Goal of this workflow: a density of states near the Fermi level of 0.477 states/eV per atom (within 0.008 states/eV per atom) for TiMoSi2 (P2_1/m), reached by adjusting the strain along [001] under uniaxial stress. Each run is a PBEsol calculation in GPAW. The settings available for a run are -3.6, -2.4, -1.2 and 0 %, and nothing in between.

To begin, we calculate at 0 %. The result is 0.549 states/eV per atom.
With the first run at the end of the range already too high, every remaining candidate lies on one side. The workflow picks -1.2 % and obtains 0.497 states/eV per atom.
We are getting closer but are not there yet, so we continue to -3.6 % and obtain 0.430 states/eV per atom.
From the last two runs, a linear estimate lands at about -1.9 %. The closest setting we have is -2.4 %. There the value is 0.458 states/eV per atom.
No available setting meets the target. Neighbouring settings -2.4 % and -1.2 % bracket 0.477 states/eV per atom, yet both results fall outside the tolerance. Of the two, -2.4 % comes closest at 0.458 states/eV per atom, and linear interpolation puts the target near -1.8 %.